**Search for a given elastic constant C33 among crystals that contain cadmium**

The question was which of 11 crystals that contain cadmium had an elastic constant C33 of 134.0 GPa, within 4.0 GPa. The elastic constant C33 was calculated for one candidate at a time with PET-OMAD-S in UPET. The volume per atom of each candidate, known from earlier calculations, was as follows.

| candidate | structure | volume per atom (Å³) |
|---|---|---|
| Cd4HgSeS4 | I-4m2 | 25.5 |
| Mg2CdAsCl3 | P4/mmm | 21.9 |
| AlGaCdTe4 | I-4 | 31.5 |
| Zn2CdO3 | I-4m2 | 13.1 |
| Zr4AlCdC2 | P-6m2 | 17.4 |
| Al2CdTe4 | P-42m | 31.7 |
| CdS | NiAs type | 20.0 |
| ZnCd3Te4 | P3m1 | 32.7 |
| CdHg3TeS3 | P3m1 | 27.3 |
| CdHgSeS | P3m1 | 26.7 |
| ZnCdSe2 | P3m1 | 25.2 |

Earlier results for crystals that contain cadmium showed that those with a larger volume per atom mostly had a lower elastic constant C33, and this guided the choice of candidates.

For the first candidate, AlGaCdTe4, the result was 47.0 GPa.

Since the value fell short of the target, the next candidate was Zr4AlCdC2, with a smaller volume per atom of 17.4 Å³. Its result was 169.8 GPa.

A linear estimate from the last two results placed the target near a volume per atom of 21.5 Å³. The closest candidate left was Mg2CdAsCl3, with 21.9 Å³, which gave 116.9 GPa.

Taking a linear estimate through the two latest results, the target corresponded to a volume per atom of about 20.4 Å³. CdS came nearest with 20.0 Å³ and gave 135.7 GPa.

As this crystal met the target of 134.0 GPa, it was taken as the result of the search.